On the biaxial strain in the (0001) plane required for a given mean nearest-neighbour distance of YSc2N3 (P-3m1)

This section seeks the biaxial strain in the (0001) plane that brings the mean nearest-neighbour distance of YSc2N3 (P-3m1) to 2.3169 Å within 0.0009 Å, using a series of SevenNet-l3i5 calculations in SevenNet. The set of settings at which calculations were possible is limited to -0.5, 0, +0.5 and +1 %.

At +1 %, the initial run yields 2.3224 Å.

Given that the present result is too high, and given that stretching a crystal usually moves its atoms apart, the appropriate next setting is +0.5 %. It gives 2.3164 Å. This value meets the target of 2.3169 Å within the tolerance, so no further runs are required.